Using the unnamed code and r2SCAN, a series of runs was performed on NbWCN (Pmm2) to locate the biaxial strain in the (010) plane at which its volume per atom equals 10.696 Å³ within 0.030 Å³. Results can be obtained at -4.5, -3, -1.5 and 0 %, but not at intermediate or further settings.

A first calculation at -3 % gives a value of 10.257 Å³. So far the value is too low. It is known that stretching a crystal usually gives it more volume. The search therefore continues with -1.5 %, and the result is 10.467 Å³. A straight line through the last two runs reaches the target at about +0.1 %. The nearest available setting, 0 %, gives 10.691 Å³. As this lies within the tolerance around the target value, 10.696 Å³, the search stops here after three runs.